The task is to find the pressure at which Cs2Pb2I3Br3 (Pmmm) has a density of 4.96 g/cm³, to within 0.02 g/cm³. Calculations with PBEsol, run in the unnamed plane-wave code, are used for this. Runs can be carried out at 0, 0.5, 1 and 2 GPa, and at no other setting.

The first run, at 0 GPa, gives 4.83 g/cm³. Result so far: too low. Physical basis for the next step: pressure raises the density. Next setting: 0.5 GPa, giving 4.96 g/cm³. This is within the tolerance, so the search ends.